The goal is a density of 4.92 g/cm³, within 0.04 g/cm³, for InP (zinc blende), and the setting we vary is the share of P replaced by As. All runs use r2SCAN in VASP. Because runs can only be done at 0, 25, 50, 75 and 100 %, the question has to be settled at one of these settings.

The first run, at 0 %, gives 4.71 g/cm³. Since the extreme setting we began with gave a value that was too low, the search could only proceed in one direction. Running 25 % next gave 4.93 g/cm³.

That is close enough to the target of 4.92 g/cm³, and no further runs are needed. By interpolation between the runs, exactly 4.92 g/cm³ corresponds to about 23.9 %.